Below, the pressure is varied for Ga3InSe3S (P3m1) until its mean nearest-neighbour distance lies within 0.003 Å of 2.436 Å. The calculations were done in CP2K 2026.2 with LDA. Keep in mind that runs exist for 0, 1.5, 3, 4.5 and 6 GPa only.

We start at 0 GPa, which gives 2.454 Å. We know that pressure usually brings the atoms closer together. With the value too high, the next run uses 1.5 GPa and gives 2.441 Å.

That moved in the right direction but fell short, so we go on to 3 GPa and get 2.428 Å. No setting reaches the target. The neighbouring settings 1.5 GPa and 3 GPa give results on either side of 2.436 Å, but neither is within the tolerance. The closer one is 1.5 GPa, with 2.441 Å. A straight line between the two results reaches 2.436 Å at about 2.1 GPa.